Finding a target minimum optical phonon frequency among crystals of space group P-4m2

Which of 14 crystals of space group P-4m2 has a minimum optical phonon frequency of 20.57 cm⁻¹, within 5.00 cm⁻¹? We calculate the minimum optical phonon frequency for one candidate at a time with PET-OMat-S in UPET 0.3.1. Earlier calculations give the bulk modulus of each candidate, as listed below.

\begin{tabular}{lr}
\hline
candidate & bulk modulus (GPa) \\
\hline
Hf2SiGeSe2 & 99.44 \\
Y2FeRuSi2 & 92.24 \\
Mg4TeSeS2 & 45.36 \\
NiCuAg4Sn2 & 85.83 \\
MnFeCo3Ni3 & 168.23 \\
Hg2TeS & 41.17 \\
Co2Ni3Cu3 & 178.81 \\
TiNbAl2Co4 & 175.57 \\
Hf4TiSi2GeO16 & 208.34 \\
Mn3Fe2Pt3 & 96.62 \\
Mn3In2Co3 & 108.65 \\
Si2GeSn & 61.79 \\
Fe2Pd3Pt3 & 172.33 \\
CrFeN2 & 198.14 \\
\hline
\end{tabular}

The search draws on earlier results for crystals of space group P-4m2, which show that a higher bulk modulus mostly comes with a higher minimum optical phonon frequency.

For the first candidate, Hf4TiSi2GeO16, the calculation yields a minimum optical phonon frequency of 74.71 cm⁻¹. To bring the result down toward the target, we choose a lower bulk modulus: MnFeCo3Ni3 with 168.23 GPa, giving 156.71 cm⁻¹. The value for MnFeCo3Ni3 departs from the target instead of approaching it, so the bulk modulus alone does not guide the search reliably. Further candidates follow. To bring the result down toward the target, we choose a lower bulk modulus: Mg4TeSeS2 with 45.36 GPa, giving 32.08 cm⁻¹. Since the value is too high, the next choice is Hg2TeS, with a lower bulk modulus of 41.17 GPa. The calculation returns 18.85 cm⁻¹. This crystal matches the target of 20.57 cm⁻¹, so no further candidate is needed.